Mean nearest-neighbour distance across crystals that contain molybdenum

Which of 10 crystals that contain molybdenum has a mean nearest-neighbour distance of 2.1252 Å, within 0.0200 Å? Candidates are calculated one at a time with MACE-MPA-0 in MACE.

Candidates and their known mean atomic mass:

\begin{tabular}{lrr}
\hline
candidate & structure & mean atomic mass (u) \\
\hline
TiNb2MoC2 & Cm & 59 \\
Zr3Ru2MoSi3 & Amm2 & 73 \\
NbMo2CN2 & Pm & 54 \\
Zr2WMoSi8 & C222 & 57 \\
WMoGeC & P3m1 & 91 \\
TaWMo2 & Cmm2 & 139 \\
ZrWMo2N4 & P2/m & 65 \\
Ta2NbMoC4 & C2/m & 75 \\
Nb3Mo3C4 & P4mm & 61 \\
LaMoGe3 & P6\_3/mmc & 91 \\
\hline
\end{tabular}

Earlier results for crystals that contain molybdenum show that those with a higher mean atomic mass mostly have a larger mean nearest-neighbour distance. This guides the choice among the candidates.

For NbMo2CN2, the first candidate, the calculated mean nearest-neighbour distance is 2.0319 Å.

Since this falls short, a candidate with a higher mean atomic mass is chosen: Nb3Mo3C4 (61 u), which returns 2.1226 Å.

That matches the target within tolerance, and the search ends with this crystal.